Sought is the share of Si replaced by Hf at which Si3SnO8 (C2/m) has a lattice parameter b of 6.2732 Å, within 0.0400 Å. Calculations with SevenNet-l3i5 in SevenNet 0.13.0 are used. Calculations can be carried out only at 0, 33.3, 66.7 and 100 %.

Starting at 100 %, the result is 6.4752 Å. With the end of the range already tried and found too high, the remaining settings all lay on one side. Of these, 33.3 % was chosen next. It gave 6.0181 Å. A linear estimate from the last two runs puts the target near 71 %. At 66.7 %, the closest setting available, 6.2541 Å is obtained. The target of 6.2732 Å is thus met within the tolerance, and the search is concluded after three runs.

A complete list of the runs, in chronological order, is given below.

<table>
<tr><th>share replaced (%)</th><th>b (Å)</th></tr>
<tr><td>100</td><td>6.4752</td></tr>
<tr><td>33.3</td><td>6.0181</td></tr>
<tr><td>66.7</td><td>6.2541</td></tr>
</table>